## Crystals that contain indium with a specified effective electron mass

Which of the 14 crystals that contain indium has an effective electron mass of 0.17 mₑ, to within 0.01 mₑ? Calculations with SCAN in VASP 6.6.1 answer this, taking one candidate at a time. The geometries were taken from a prior relaxation with r2SCAN. For each candidate, the minimum direct gap is available from earlier calculations. The values are these:

```
candidate         minimum direct gap (eV)
GaInO3 (R-3c)                         2.1
LiInSe2 (I4/mcm)                      1.9
Sc4InN5 (R-3m)                        1.8
ScInO3 (R-3c)                         2.5
Y2Sc2InN5 (C2/m)                      1.6
Sc5In2N7 (C2/m)                       1.3
AlIn3B2N6 (Cm)                        1.0
In4SiO8 (C2/m)                        1.8
AlGa2In3P6 (Cm)                       1.3
GaIn4AsP4 (R3m)                       0.4
GaInS3 (R3c)                          0.9
Zn3GaInO6 (R3m)                       0.8
LuInO3 (R-3c)                         1.9
Al2In4SbAs5 (Cm)                      0.4
```

The choice is guided by earlier results for crystals that contain indium, in which a larger minimum direct gap was mostly accompanied by a larger effective electron mass.

The first candidate is Sc5In2N7, with an effective electron mass of 0.42 mₑ. The value is above the target, which calls for a smaller minimum direct gap. GaIn4AsP4, at 0.4 eV, gives 0.06 mₑ. From a straight line through the two latest results, the minimum direct gap sought is about 0.7 eV, so Zn3GaInO6, whose minimum direct gap of 0.8 eV is nearest among those remaining, is calculated next. It gives 0.17 mₑ. This crystal is the one sought, and the search ends after three runs.